At what biaxial strain in the (001) plane does AlSb (zinc blende) have a minimum direct gap of 2.821 eV, within 0.030 eV? PBE0@PBE runs in GPAW 26.7.0 are used to find out. The crystal structures were relaxed beforehand with LDA. At -1.5, 0, +1.5 and +3 % a run is possible, and at no other setting.

A first calculation at 0 % returns 3.073 eV.

That is too high. One run cannot show which way to go, so a second one follows at −1.5 %. It gives 3.146 eV.

Moving that way was a mistake. A run at +1.5 %, on the other side, yields 2.840 eV.

This lies within the tolerance. Done in three runs.